At what biaxial strain in the (001) plane is the maximum zone-centre phonon frequency without LO shift of Sr2SiCN4 (C2/m) 2020.23 cm⁻¹, to within 0.50 cm⁻¹? We find out with PBEsol calculations in Quantum ESPRESSO. Runs are possible only at -2.4, -1.6, -0.8 and 0 %.

The first try uses -2.4 % and yields 2030.27 cm⁻¹. The first run sits at an end of the available range, and its value is too high. This leaves settings on one side only. The next run uses -0.8 % and gives 2024.86 cm⁻¹.

The last two runs, joined by a straight line, point to about +0.57 %. The next run, at 0 %, the nearest available setting, gives 2020.25 cm⁻¹. This lies within the tolerance, so the search ends after three runs.